Screening crystals of space group Imm2 by mean nearest-neighbour distance

Which of 14 crystals of space group Imm2 has a mean nearest-neighbour distance of 2.1845 Å, within 0.0200 Å? The mean nearest-neighbour distance is calculated with r2SCAN in VASP 6.6.1, one candidate at a time. The table lists the known mean atomic mass for each candidate.

```
candidate   mean atomic mass (u)
Zr3HfNbN5                   61.5
Si3Sn2                      64.3
Al2InSbAs2                  73.4
AlIn4As5                    86.1
Ga2In3AsN4                  61.5
Ag3Sn                      110.6
Al3Sb2As4P                  65.5
Al4GaSb5                    78.6
Zn5Te2Se2S                  77.2
CoNiPtSi6                   53.5
SiGeSn2O8                   38.8
Hg3Te2Se                   156.0
NaLiAu2Ge2                  94.9
Si3GeSn2                    65.7
```

Among crystals of space group Imm2, a higher mean atomic mass has mostly gone with a larger mean nearest-neighbour distance in earlier results. The choice follows this trend.

The search starts with Zn5Te2Se2S, which gives 2.4766 Å.

The result exceeds the target, so a crystal with a lower mean atomic mass follows. CoNiPtSi6, with 53.5 u, gives 2.3254 Å.

The last result is too high. A lower mean atomic mass points to SiGeSn2O8 (38.8 u), which gives 1.8580 Å.

The search stops here. Judging by the results and the rule that guided the search, a crystal with 2.1845 Å should have a mean atomic mass from 38.8 u to 53.5 u. No candidate still untried has a mean atomic mass in that window. The closest was CoNiPtSi6, with 2.3254 Å.